For Co3RuSi8 (R-3m), the task is to find the biaxial strain in the (0001) plane at which the mean nearest-neighbour distance equals 2.299 Å to within 0.001 Å. The runs below are r2SCAN calculations done in VASP. Calculations are available at -1.2, 0, +1.2 and +2.4 % and at no other settings.

As a starting point, we take -1.2 %. The result is 2.284 Å.

We know that stretching a crystal usually moves its atoms apart. With the current value too low, this points to +1.2 % as the next setting, which gives 2.294 Å.

A linear estimate from the last two runs puts the target near +2.4 %. The nearest setting we can use is +2.4 %. It gives 2.299 Å.

With this result close enough to 2.299 Å, the search ends after three runs.